Identifying which of the crystals that contain gallium meets a set effective electron mass

Among 14 crystals that contain gallium, a crystal with an effective electron mass of 0.47 mₑ, within 0.02 mₑ, was sought. Candidates were calculated one after another using LDA in CP2K. Before these calculations, the structures had been relaxed with PBEsol.

Values of minimum direct gap for each candidate, taken from earlier calculations, were as follows.

| candidate | structure | minimum direct gap (eV) |
|---|---|---|
| AlGa5As3P3 | Cm | 0.884 |
| Y5Ga2N7 | R3m | 1.178 |
| ScGaN2 | P3m1 | 2.413 |
| Sc2GaN3 | P3m1 | 2.390 |
| Al4GaAs5 | R3m | 1.154 |
| YSc2Ga3N6 | Cm | 1.449 |
| ScAl2GaN4 | P3m1 | 2.868 |
| GaPO4 | C222_1 | 4.359 |
| Al3GaB2N6 | P31m | 3.914 |
| AlGaO3 | R3c | 3.884 |
| AlGa2AsN4 | Pm | 0.822 |
| Zn2AlGa2InO8 | Pm | 1.424 |
| MgGa4CdO8 | F-43m | 2.247 |
| Y3Sc2GaN6 | Cm | 0.773 |

The choice was guided by earlier results for crystals that contain gallium: in most of them, a larger minimum direct gap came with a larger effective electron mass.

For the first candidate, GaPO4, the calculated effective electron mass was 0.55 mₑ.

To bring the value down toward the target, AlGaO3 was taken next for its smaller minimum direct gap of 3.884 eV. The result was 0.33 mₑ.

A straight line through the last two results gave about 4.186 eV for the minimum direct gap at the target. The candidate left closest to this was Al3GaB2N6, at 3.914 eV, and it gave 0.48 mₑ.

The tolerance was met with this crystal, and the search ended.